Calculations with r2SCAN in the unnamed code were used to establish the pressure at which Nb (bcc) attained a lattice parameter a of 3.268 Å, with a tolerance of 0.003 Å. The grid of settings comprised 0, 3, 6 and 12 GPa only.

The initial setting was 0 GPa, giving 3.305 Å. The run so far had given a value that was too high. The next setting, 6 GPa, was taken on the side indicated because pressure usually shortens the lattice parameters. It yielded 3.270 Å. This met the target: at 6 GPa, the value was 3.270 Å, after two runs in total.